The question is which strain along [001] under uniaxial stress gives SiGeO4 (Cmmm) a mean nearest-neighbour distance of 1.7929 Å, to within 0.0006 Å. I answered it with PET-OMAD-S+D3(BJ) calculations in UPET 0.3.1. Runs are only available at -2.4, -1.2, 0, +1.2 and +2.4 %.

First run at 0 %, result 1.8010 Å.

So far the result is too high. Because stretching a crystal usually moves its atoms apart, the setting moves to -2.4 %, which gives 1.7929 Å. That is close enough, so the search stops after two runs.